### Screening of crystals of three elements for a specified transverse speed of sound

Among 11 crystals of three elements, a crystal with a transverse speed of sound of 2.5 km/s, within 0.1 km/s, was sought by calculating the transverse speed of sound of one candidate after another with MACE-MPA-0 in MACE 0.3.16.

The candidates and their mean nearest-neighbour distance, as known from earlier calculations, are set out below.

| candidate | structure | mean nearest-neighbour distance (Å) |
|---|---|---|
| Ti2Al3Rh | Pmm2 | 2.708 |
| TaNb5N6 | P-6m2 | 2.214 |
| ZrFe6Si6 | P6/mmm | 2.399 |
| IrRu3O8 | Cmmm | 1.978 |
| TaNbMo2 | Heusler | 2.801 |
| LuPtBi | half-Heusler | 2.876 |
| FePdPt2 | Pmmm | 2.761 |
| Mg5HgO6 | P4/mmm | 2.101 |
| ZrTa2N3 | I4/mmm | 2.209 |
| Al3GaS6 | R3 | 2.394 |
| Ce3ZrO8 | Pm-3m | 2.291 |

Earlier results for crystals of three elements show that those with a larger mean nearest-neighbour distance mostly have a lower transverse speed of sound, and this trend guided the choice.

A calculation for ZrTa2N3, the first candidate, yields 3.0 km/s.

This is too high, so a crystal with a larger mean nearest-neighbour distance is taken next: ZrFe6Si6, with a mean nearest-neighbour distance of 2.399 Å. It gives 4.0 km/s.

Against the general tendency, ZrFe6Si6 lies further from the target, indicating that other factors besides the mean nearest-neighbour distance play a part. As the value is above the target, LuPtBi is chosen next for its larger mean nearest-neighbour distance of 2.876 Å, and it gives 1.6 km/s.

A linear estimate from the two latest results places the target near a mean nearest-neighbour distance of 2.697 Å. The nearest remaining crystal is Ti2Al3Rh (2.708 Å), which yields 3.3 km/s.

A straight line through the last two results puts the target at a mean nearest-neighbour distance of about 2.787 Å. Of the remaining candidates, TaNbMo2 comes closest with 2.801 Å, and it gives 2.6 km/s.

This crystal is therefore the one that was sought, and the search ended there.